Which of 9 sheets that contain tin has a minimum direct gap of 0.98 eV, within 0.07 eV? The search answers this by calculating one candidate at a time with r2SCAN+rVV10 in the unnamed plane-wave code. The table shows the mean nearest-neighbour distance for each candidate. These values were obtained in earlier calculations.

| candidate | form | mean nearest-neighbour distance (Å) |
|---|---|---|
| GeSnO2 | single layer | 2.032 |
| SrSnO2 | single layer | 2.184 |
| SnPb3O4 | 3 layers | 2.244 |
| ZnGeSn2O4 | single layer | 2.001 |
| MgGeSn2O4 | single layer | 2.013 |
| TiSnS4 | 2 layers | 2.468 |
| ZnSn2O3 | single layer | 2.099 |
| Pt2Sn3S10 | single layer | 2.465 |
| Zr3SnS8 | 3 layers | 2.569 |

The choice of candidates is guided by earlier results. For sheets that contain tin, those with a larger mean nearest-neighbour distance mostly have a smaller minimum direct gap.

A first calculation for Zr3SnS8 yields a minimum direct gap of 0.32 eV. The value is below the target. The next candidate should have a smaller mean nearest-neighbour distance. Pt2Sn3S10 has 2.465 Å, and it gives 2.04 eV. A linear estimate gives about 2.529 Å for the mean nearest-neighbour distance. Among the remaining crystals, TiSnS4 at 2.468 Å is nearest. It gives 0.98 eV. This is within the tolerance. This crystal is the one sought.